Which of 12 crystals that contain silicon has an effective electron mass of 1.72 mₑ, to within 0.06 mₑ? We calculate the effective electron mass for one candidate at a time, using r2SCAN in VASP 6.6.1. A separate method, PBEsol, was used to relax the crystal structures before these calculations were run.

Earlier calculations provide the following values of the minimum direct gap for the candidates.

| candidate | structure | minimum direct gap (eV) |
|---|---|---|
| ZnSiO3 | Ibam | 4.10 |
| Si3Ge3SnC | Cm | 0.41 |
| HfSi2SnO8 | I-4m2 | 3.57 |
| Li4Ti2SiSnO10 | P-4m2 | 4.06 |
| Li2SiSnCO7 | P2_1/m | 4.00 |
| Si3CO8 | Cmmm | 2.51 |
| Si3SnO8 | C2 | 4.16 |
| ZrHfSi2S8 | I-4m2 | 2.19 |
| Os2Si3 | Pbcn | 1.00 |
| Hf2TiSiO8 | I-4m2 | 4.28 |
| HfSiGe2O8 | P3m1 | 3.98 |
| Tl2HgSiTe4 | I-42m | 0.71 |

In earlier results for crystals that contain silicon, the minimum direct gap and the effective electron mass mostly rise together, with a larger minimum direct gap going with a larger effective electron mass. This tells us which candidate to pick.

The search starts with Tl2HgSiTe4, for which we obtain 0.16 mₑ. That falls short of the target, so we choose a candidate with a larger minimum direct gap, namely Hf2TiSiO8 at 4.28 eV. The calculation gives 1.75 mₑ. That is close enough to the target of 1.72 mₑ, so the search ends with this crystal.